At which biaxial strain in the (0001) plane does the strain normal to the plane of InAlSb2 (P3m1) come to -0.355 %, within 0.060 %? Calculations with PET-OMAD-S+D3(BJ) in UPET 0.3.1 give the answer. Calculations are available only at the following settings: -1, -0.5, +0.5 and +1 %.

We start at +1 %, which gives -0.617 %. At this point the result is too low. It is known that a crystal that is stretched in a plane usually gets thinner across it. The search therefore continues with -0.5 %, and the value becomes 0.305 %. Drawing a straight line through the last two results, we expect the target at about +0.57 %. The run at +0.5 %, the nearest setting we can use, gives -0.323 %. The result lies within the tolerance, and no further runs are needed.